Calculations with evGW@r2SCAN in VASP are used to find which of 12 crystals of three elements has a band gap of 5.1 eV. Candidates are taken one by one, and a deviation of up to 0.1 eV is accepted. The crystal structures were relaxed beforehand with PBEsol. For each candidate, the mean atomic mass is already available:

| candidate | structure | mean atomic mass (u) |
|---|---|---|
| ZnSiAs2 | I-42d | 60.8 |
| Hf2N2O | I4/mmm | 80.2 |
| ZnSiP2 | I-42d | 38.9 |
| KTlO | C2/m | 86.5 |
| Zr2N2O | I4/mmm | 45.3 |
| CrSbO3 | R3c | 44.4 |
| Al2HgSe2 | R-3m | 82.5 |
| AlAgO2 | I-42d | 41.7 |
| MgZnO2 | I-42d | 30.4 |
| ScTaO4 | Cmmm | 48.3 |
| ScCrO3 | R3c | 29.0 |
| ZnCd3Te4 | P-43m | 114.1 |

The search relies on a trend seen in earlier results for crystals of three elements. Those with a higher mean atomic mass mostly have a smaller band gap.

1. ZnCd3Te4 is calculated first. The result is 2.0 eV.
2. The result is below the target. A crystal with a lower mean atomic mass is next, ScTaO4 at 48.3 u, and it gives 4.8 eV.
3. A straight line through the last two results reaches the target at a mean atomic mass near 41.2 u. Next is AlAgO2, closest at 41.7 u, which gives 3.0 eV.
4. This is against the rule of thumb: AlAgO2 lies further from the target. Other factors besides the mean atomic mass matter. The search continues. Since the value is too low, ScCrO3 is chosen next for its lower mean atomic mass, 29.0 u. It gives 5.4 eV.
5. The last two results, on a straight line, point to a mean atomic mass of about 30.6 u. Among those left, MgZnO2 is closest with 30.4 u. Its result is 5.1 eV.

The result meets the target value 5.1 eV. This crystal is the one sought, found after five runs.